Among 11 crystals that contain indium, we are looking for one whose effective hole mass is 0.280 mₑ, to within 0.010 mₑ. Each candidate is calculated in turn with vdW-DF-cx in SIESTA. For the geometry, we relied on structures that had already been relaxed with PBEsol. The table below gives the minimum direct gap for each candidate, taken from earlier calculations.

| candidate | structure | minimum direct gap (eV) |
|---|---|---|
| Sc4AlInN6 | Cm | 1.38 |
| ScInN2 | R-3m | 1.49 |
| Al4GaIn7N12 | P3m1 | 0.60 |
| AlIn4As3P2 | I-4m2 | 0.50 |
| YSc4InN6 | Cm | 1.13 |
| AlGa2In3P6 | P31m | 1.08 |
| AlGa2In3N6 | P31m | 0.66 |
| Sc4InBN6 | Cm | 1.57 |
| Sc3In2N5 | R-3m | 1.85 |
| InAlN2 | P3m1 | 1.09 |
| AlIn4P5 | R3m | 1.07 |

We can use what earlier results tell us about crystals that contain indium. In these, the ones with a larger minimum direct gap mostly also have a larger effective hole mass, and this steers the search.

1. The search opens with Sc4InBN6, whose calculated effective hole mass is 0.651 mₑ.
2. The value lies above the target, so we turn to Al4GaIn7N12, whose minimum direct gap of 0.60 eV is smaller. It comes out at 0.242 mₑ.
3. A linear estimate from the last two results suggests a minimum direct gap of roughly 0.69 eV. AlGa2In3N6, with 0.66 eV, is the nearest candidate left, and its result is 0.274 mₑ.

This is the crystal that meets the target, found after three runs.